## Search among films with (100) faces that contain sulfur for a crystal with a specified work function

Among 12 films with (100) faces that contain sulfur, the aim was to find one with a work function of 4.89 eV within 0.08 eV. The work function was calculated for one candidate at a time with PBE in VASP. Earlier calculations had given the mean nearest-neighbour distance of every candidate. These values are collected in the following table.

| candidate | crystal structure | film | mean nearest-neighbour distance (Å) |
|---|---|---|---|
| Pd4S(100) | P-42_1c | 7.8 Å | 2.27 |
| TiTaS2(100) | Imm2 | 9.8 Å | 2.47 |
| TaInS2O2(100) | Cmmm | 10.1 Å | 2.13 |
| V3Mn3S2O10(100) | – | 10 Å, S at the surface | 1.92 |
| CoAuAs2S2(100) | P2_1 | 17.6 Å | 2.35 |
| YFeAsS(100) | P4/nmm | 6.7 Å | 2.47 |
| Ir3Te4S2(100) | – | 10 Å, S at the surface | 2.52 |
| SnPbTeS(100) | Pmmn | 6.5 Å | 2.87 |
| Pd3Pt3Te2S4(100) | – | 9 Å, Te at the surface | 2.37 |
| BaNiS2(100) | P4/nmm | 6.6 Å | 2.46 |
| CeAsS(100) | P4/nmm | 3.9 Å | 2.66 |
| CaMg2Sn2S5(100) | I4/mmm | 6.0 Å | 2.64 |

The choice was guided by earlier results for films with (100) faces that contain sulfur, in which a larger mean nearest-neighbour distance mostly went with a smaller work function. For BaNiS2(100), the first crystal calculated, the result was 3.92 eV. The next candidate, TaInS2O2(100), was chosen for its smaller mean nearest-neighbour distance of 2.13 Å, because the previous value was too low. It gave 6.78 eV. From the last two results, a straight line indicated a mean nearest-neighbour distance of about 2.35 Å. Of the crystals not yet calculated, CoAuAs2S2(100) (2.35 Å) was closest and gave 4.88 eV. This matched the target of 4.89 eV within the tolerance, so this crystal was the one being looked for.